We look for the share of O replaced by S that brings the density of Ag2O (Pn-3m) to 6.7 g/cm³, to within 0.1 g/cm³, with r2SCAN+D3(BJ)-ATM calculations run in the unnamed code. You can run the calculation at 0, 25, 50, 75 and 100 %, but at no other setting.

The first run, at 100 %, gives 5.3 g/cm³. Since the first run, at an extreme setting, came out too low, the search can only move in one direction. 75 % is next and yields 5.7 g/cm³. The change helped but was not enough. At 50 %, further along, the result is 6.2 g/cm³. A straight line through the last two runs reaches the target near 25 %. The nearest available setting is 25 %, which gives 6.7 g/cm³. The result is close enough to 6.7 g/cm³, and the search ends here.

Below are the runs described above, in order of execution.

```json
[
  {"share replaced (%)": 100, "density (g/cm³)": 5.3},
  {"share replaced (%)": 75, "density (g/cm³)": 5.7},
  {"share replaced (%)": 50, "density (g/cm³)": 6.2},
  {"share replaced (%)": 25, "density (g/cm³)": 6.7}
]
```